# Selection by minimum direct gap among crystals of space group R3m that contain nitrogen

From a set of 12 crystals of space group R3m that contain nitrogen, a crystal with a minimum direct gap of 1.489 eV, within 0.070 eV, is to be found by successive PBEsol calculations with Quantum ESPRESSO. The mean atomic mass of each candidate, known beforehand, is listed below.

| candidate | mean atomic mass (u) |
|---|---|
| Ge2SnN4 | 45.71 |
| LaCuNCl | 62.98 |
| Al2GaB2N5 | 21.53 |
| CuCSN | 30.41 |
| AlGa3InN5 | 42.10 |
| Al3Ga2N5 | 29.04 |
| YAlN2 | 35.98 |
| Y2ScAlN4 | 38.22 |
| ZrSiGe4N8 | 37.28 |
| ZrSi2N4 | 29.06 |
| BaSrNCl | 68.60 |
| YScIn2N4 | 52.44 |

For crystals of space group R3m that contain nitrogen, it is known from earlier results that the minimum direct gap is mostly smaller where the mean atomic mass is higher. This relation is applied when candidates are chosen. The search begins with Al3Ga2N5, for which a minimum direct gap of 2.804 eV is calculated. The value exceeds the target, so a candidate with a higher mean atomic mass is chosen. For YScIn2N4 (52.44 u), 1.341 eV is obtained. Linear estimation based on the last two results indicates a mean atomic mass of roughly 50.07 u. The candidate nearest to this, Ge2SnN4 at 45.71 u, results in 1.025 eV. For Ge2SnN4, the deviation from the target increases rather than decreases, which shows that the mean atomic mass is not all that matters. The search proceeds. As the result is too low, ZrSiGe4N8 is calculated next, its mean atomic mass of 37.28 u being lower. It yields 1.836 eV. From a straight line through the two most recent results, a mean atomic mass of about 40.89 u is expected to meet the target. AlGa3InN5 (42.10 u) comes closest among those left and gives 1.490 eV. This result is within the tolerance, so this crystal was identified as the one sought.